The aim is to find the strain along [010] under uniaxial stress at which GeSnBi4Te8 (Cm) has a volume per atom of 33.34 Å³ within 0.03 Å³, using rev-vdW-DF2 calculations in VASP 6.6.1. Runs are available only at -1.5, 0, +1.5 and +3 %.

The search starts at 0 %, where the value is 33.44 Å³. The result so far is too high. Since stretching a crystal usually gives it more volume, the next run uses -1.5 %, which gives 33.27 Å³. Neither -1.5 % nor 0 % gives a result within the tolerance, although the target of 33.34 Å³ falls between them. These are neighbouring settings, so no other choice remains. The closest result is 33.27 Å³, for -1.5 %, and a straight line between the two points reaches the target at about -0.9 %.